Worked solution: a target minimum direct gap among sheets that contain gallium

I want to find, among 9 sheets that contain gallium, one with a minimum direct gap of 1.695 eV within 0.090 eV. Each candidate is calculated separately with r2SCAN in the unnamed code. For each candidate I already know the mean nearest-neighbour distance from earlier calculations:

```
candidate      mean nearest-neighbour distance (Å)
GaInTe3                                      2.713
ZnGa2S4                                      2.277
Ga2TeSe                                      2.504
ZnGa2Se4                                     2.410
Nb2GaInSe4S4                                 2.435
Ga2Sb4Te9                                    2.857
Ga3In3Te3Se2S                                2.592
GaN                                          1.837
GaTeCl                                       2.327
```

I choose using a trend from earlier results for sheets that contain gallium: where the mean nearest-neighbour distance is larger, the minimum direct gap is mostly smaller.

The first candidate is GaTeCl. Its minimum direct gap is 2.891 eV. To bring the value down I need a larger mean nearest-neighbour distance, so I calculate GaInTe3 (2.713 Å) and find 0.585 eV. Linear estimate: a mean nearest-neighbour distance of about 2.527 Å. Among the remaining crystals Ga2TeSe is closest, with 2.504 Å, and I find 1.731 eV. This crystal meets the requirement, and the search ends.